## Adjustment of pressure to reach a set volume per atom for CuScO2 (R-3m)

This search determined the pressure at which the volume per atom of CuScO2 (R-3m) equalled 12.402 Å³ within 0.030 Å³, using CHGNet 0.3.0 in the chgnet package. The runs were restricted to the following settings: 0, 1.5, 3, 4.5 and 6 GPa.

The run at 4.5 GPa came first and gave 12.546 Å³. It was known that pressure lowers the volume per atom. As the value was too high, 6 GPa was chosen next, and it gave 12.407 Å³. The result at 6 GPa, 12.407 Å³, met the target of 12.402 Å³, which ended the search after two runs.